Candidates for a given ionisation energy from films that contain silicon

The question is which of 13 films that contain silicon has an ionisation energy of 4.561 eV, within 0.090 eV. The ionisation energy is calculated one candidate at a time with PBE in Quantum ESPRESSO. The table below gives the band gap of each candidate, taken from earlier calculations.

\begin{tabular}{lrrr}
\hline
candidate & crystal structure & film & band gap (eV) \\
\hline
SiGe2(100) & I-4m2 & 4.0 Å, H-capped & 1.98 \\
HfSiTe4(110) & Cmc2\_1 & 3.8 Å & 1.41 \\
HfSiO4(110) & F-43m & 8.8 Å & 0.69 \\
ZnSiAsP(11-20) & R3m & 3.9 Å & 0.49 \\
Si3Sn(11-20) & R3m & 10.2 Å, H-capped & 1.03 \\
TaSiC2(11-20) & P6\_3mc & 6.4 Å & 0.15 \\
ZnSiN2(11-20) & P3m1 & 4.6 Å & 1.14 \\
ZrSiO4(001) & I4\_1/a & 10.6 Å & 3.96 \\
SiGe5(010) & Imm2 & 18.2 Å, H-capped & 0.46 \\
HfSiC2(11-20) & R3m & 6.6 Å & 0.80 \\
SiSn(0001) & P-6m2 & 7.0 Å, H-capped & 0.41 \\
SiGe3(11-20) & P3m1 & 6.0 Å, H-capped & 1.90 \\
SnSiO4(100) & Pmn2\_1 & 7.5 Å & 0.48 \\
\hline
\end{tabular}

Among films that contain silicon, a larger band gap mostly goes with a higher ionisation energy. The search uses this rule to choose the next candidate. The first candidate is ZrSiO4(001). Its ionisation energy comes out as 7.373 eV. Too high, so we move to a smaller band gap. The candidate is ZnSiN2(11-20), at 1.14 eV. The calculation yields 5.607 eV. The result exceeds the target. So we choose TaSiC2(11-20), whose band gap is smaller at 0.15 eV. Its result is 4.210 eV. From a linear estimate through the last two points, the target lies at a band gap of about 0.40 eV. SiSn(0001), at 0.41 eV, comes closest and returns 4.563 eV. This crystal fulfils the target of 4.561 eV. The search is complete.